An effective hole mass of 0.34 mₑ, within 0.02 mₑ, is the target for a search among 9 crystals of space group P3m1. The calculations use PBE in ABINIT 10.8.3, one candidate after another.

The band gap of each candidate is known from earlier calculations and is listed below.

| candidate | band gap (eV) |
|---|---|
| Al3SbAs2 | 0.58 |
| ScBN2 | 2.11 |
| Al3InN4 | 1.40 |
| Al5GaP6 | 1.56 |
| Na3Li3Sb2 | 0.90 |
| YScGaN3 | 0.85 |
| Ga4As3P | 0.42 |
| Al2GaN3 | 2.82 |
| MgZn5Cd2Te8 | 0.88 |

For crystals of space group P3m1, earlier results link a larger band gap to a larger effective hole mass in most cases. The choice of the next candidate follows this trend.

1. The first candidate is MgZn5Cd2Te8, with an effective hole mass of 0.27 mₑ.
2. Since the value lies below the target, Na3Li3Sb2 is chosen next for its larger band gap of 0.90 eV. It yields 0.32 mₑ.

This is the crystal that was looked for, and the search stops here.